We search for the biaxial strain in the (0001) plane that brings the band gap of Zn2SeS (P3m1) to 1.725 eV, within 0.002 eV, using MS2 calculations in GPAW. Before the calculations, each structure was relaxed with PBE. The available settings are limited to -4.5, -3, -1.5 and 0 %.

At 0 %, the first run yields 1.731 eV. With the value of the first run too high at the extreme setting, the search can proceed in one direction only. It continues with -3 %, giving 1.683 eV. With the target bracketed by -3 % and 0 %, the run at -1.5 % gives 1.725 eV. This satisfies the target within tolerance, and the search ends.